# Matching a target net spin moment per atom within crystals of space group P4/mmm

This report follows a search among 10 crystals of space group P4/mmm. The target is a net spin moment per atom of 0.90 μB within 0.03 μB, and we calculate each candidate with PBEsol in Quantum ESPRESSO.

Earlier calculations provide the density of states near the Fermi level of each candidate, listed below.

```
candidate  DOS within 0.2 eV of the Fermi level (states/eV per atom)
Mg2VFeO6                                                       0.268
TaCrC2                                                         0.605
Ba2TaFeO6                                                      0.234
Mn4Al5Ni                                                       0.503
Ni3Pd                                                          1.574
SrFeO2                                                         0.460
Mn6ZnGaC2                                                      0.845
FeNi3Pt2                                                       1.258
ScInCo6N2                                                      0.642
Sr2RuPbO6                                                      0.302
```

The choice follows a trend from earlier results for crystals of space group P4/mmm: where the density of states near the Fermi level is higher, the net spin moment per atom is mostly larger.

Our first calculation, for Sr2RuPbO6, yields a net spin moment per atom of 0.24 μB.

The result is too low, so we move to a crystal with a higher density of states near the Fermi level: FeNi3Pt2, with 1.258 states/eV per atom. It gives 0.90 μB.

This crystal meets the criterion, and the search closes.